For Sc3Al (P6_3/mmc), we seek the share of Sc replaced by Y that brings the lattice parameter a to 6.37 Å, allowing a deviation of 0.01 Å. The values come from SevenNet calculations with SevenNet-l3i5. Calculations are available at 0, 5.56, 8.33 and 16.67 % and at no other settings.

Starting at 5.56 % gives a value of 6.34 Å.

Because one result cannot indicate the direction, and this one lies below the target, a second point at 0 % is calculated. It comes out at 6.31 Å.

The linear estimate from the last two runs is about 11.1 %, and the nearest available setting, 8.33 %, yields 6.37 Å.

Here the result agrees with the target of 6.37 Å to within the tolerance, and the search closes after three runs.